# Selecting among bismuth-doped crystals by their substitution energy

Among 12 bismuth-doped crystals, we look for one with a substitution energy of 3.17 eV, within 0.30 eV, calculating the substitution energy with PBE in Quantum ESPRESSO 7.5 for one candidate at a time.

Earlier calculations give the distance to the site's neighbours for every candidate, as summarised in the following table.

| candidate | crystal structure | defect | mean distance to neighbours (Å) |
|---|---|---|---|
| Cd2HgTe2S | P3m1 | Bi-doped, cell of 24 atoms | 2.8650 |
| HfTi2NbN4 | P3m1 | Bi-doped, cell of 32 atoms | 2.3675 |
| Ti3Sb | Pm-3n | Bi-doped, cell of 32 atoms | 2.9796 |
| AuPtSn4 | R-3m | Bi-doped, cell of 24 atoms | 3.1921 |
| MgHfAl2O6 | Imm2 | Bi-doped, cell of 40 atoms | 2.4776 |
| ZrTiPb2O6 | P4mm | Bi-doped, cell of 40 atoms | 2.2969 |
| InCo3SnS2 | R-3m | Bi-doped, cell of 28 atoms | 2.7191 |
| Mg3Zn2CdO6 | P3m1 | Bi-doped, cell of 36 atoms | 2.2994 |
| ZrMnO3 | R3c | Bi-doped, cell of 40 atoms | 2.3950 |
| HfVO4 | Pmn2_1 | Bi-doped, cell of 24 atoms | 2.3227 |
| ZrHfTi2N4 | I-4m2 | Bi-doped, cell of 32 atoms | 2.3674 |
| Si8GeSn | R3m | Bi-doped, cell of 40 atoms | 2.6624 |

Earlier work on bismuth-doped crystals shows that their distance to the site's neighbours and substitution energy mostly move in opposite directions: a larger distance to the site's neighbours tends to mean a lower substitution energy. This informs our choice.

We begin with Bi-doped HfTi2NbN4, whose substitution energy comes out at 8.11 eV. Since the value is too high, the next candidate should have a larger distance to the site's neighbours. We chose Bi-doped Ti3Sb, with 2.9796 Å, and found 1.00 eV. Following a straight line through the previous two results, the target lies at a distance to the site's neighbours of about 2.7928 Å. We therefore take Bi-doped Cd2HgTe2S, whose distance to the site's neighbours of 2.8650 Å is closest among the rest, and obtain 1.11 eV. Being below the target, this calls for a candidate with a smaller distance to the site's neighbours. Bi-doped Si8GeSn, at 2.6624 Å, gives 1.05 eV. Contrary to the rule of thumb, Bi-doped Si8GeSn takes us further from the target. The distance to the site's neighbours evidently does not decide everything, and the search goes on. Since the value is too low, the next candidate should have a smaller distance to the site's neighbours. We chose Bi-doped ZrMnO3, with 2.3950 Å, and found 3.37 eV. This meets the target of 3.17 eV within the tolerance, so the search ends with this crystal.